Which of 10 single layers has an ionisation energy of 6.27 eV, within 0.09 eV? The ionisation energy is calculated with SCAN in GPAW, one candidate at a time. Before these calculations, each structure was relaxed with PBE. For each candidate, the band gap from earlier calculations is:

```
candidate  band gap (eV)
ZrHf2SeS5           1.32
NbMoS4              0.15
Pb2SO               1.54
InSe                1.69
InS                 1.96
InTe                1.57
SnPbCl4             2.76
GeTe                0.90
GeS                 2.03
SnPbI4              2.37
```

Among single layers, those with a larger band gap have mostly had a higher ionisation energy in earlier results, and the search uses this.

NbMoS4 is calculated first and gives 6.11 eV. The result lies below the target, so GeTe is tried next, as its band gap is larger (0.90 eV). It gives 4.39 eV. The result for GeTe moved away from the target, against the rule of thumb, so band gap is not all that counts. Being too low, the result pointed to a crystal with a larger band gap. That was SnPbI4, at 2.37 eV, with a result of 6.33 eV. The result is within the tolerance. This crystal is the one sought, found after three runs.